Screening crystals that contain silicon for a target maximum zone-centre phonon frequency without LO shift

Goal: a maximum zone-centre phonon frequency without LO shift of 346.3 cm⁻¹, within 20.0 cm⁻¹, among 14 crystals that contain silicon. Method PET-OMAD-S, program UPET, one crystal per run.

Candidates with their known mean atomic mass:

| candidate | structure | mean atomic mass (u) |
|---|---|---|
| ZrHfSiN3 | I4mm | 56.6 |
| Cd2SiSnP4 | I-4 | 61.9 |
| PdPtSiGe | Pmc2_1 | 100.6 |
| ZrTi2Ta2Si5 | R3m | 68.9 |
| HfVSi4 | Amm2 | 57.0 |
| TaSi3SnC3 | P3m1 | 52.5 |
| PtIrSi | half-Heusler | 138.5 |
| NbWSi2Ge2 | Cm | 79.7 |
| PtIrSi2 | Pmc2_1 | 110.9 |
| SiGe2PbO8 | Cmm2 | 42.4 |
| Zr4SiC | Imma | 67.5 |
| SiO2 | C222_1 | 20.0 |
| NaGaSi | P4/nmm | 40.3 |
| Ta3VSi4 | Pmm2 | 88.3 |

Among crystals that contain silicon, those with a higher mean atomic mass have mostly had a lower maximum zone-centre phonon frequency without LO shift in earlier results, so the search uses mean atomic mass as a guide.

HfVSi4 first. Result 454.6 cm⁻¹. Above target, so higher mean atomic mass next: ZrTi2Ta2Si5, mean atomic mass 68.9 u, gives 401.0 cm⁻¹. Linear estimate: mean atomic mass about 81.0 u. Closest remaining candidate NbWSi2Ge2 (79.7 u): 332.7 cm⁻¹. This crystal fits. No further candidates checked.